## Adjusting strain along [001] under uniaxial stress to reach a chosen volume per atom in Zr3HfO8 (P-4m2)

Goal for Zr3HfO8 (P-4m2): find the strain along [001] under uniaxial stress that gives a volume per atom of 11.473 Å³, to within 0.020 Å³. Runs are done in UPET at the PET-OMat-S level. We can set up runs at 0, +1.2, +2.4 and +3.6 % and at no other setting.

First run at +1.2 %: 11.586 Å³. Current value too high. As stretching a crystal usually gives it more volume, 0 % is the setting to try now. It gives 11.476 Å³. That is within the tolerance of the target, so the search stops here.